The question was which biaxial strain in the (0001) plane brings the density of CaCd2As2 (P-3m1) to 5.623 g/cm³, give or take 0.020 g/cm³. I answered it with WC runs in SIESTA. Keep in mind that the settings are limited to -1.5, 0, +1.5 and +3 %.

I began with a run at +1.5 %. It came out at 5.726 g/cm³. We are too high at this point. It is known that stretching a crystal usually lowers its density. That points to +3 %, which gives 5.622 g/cm³. This lies within the tolerance of the target. The search took two runs. Between the runs, an interpolation puts exactly 5.623 g/cm³ near +2.99 %.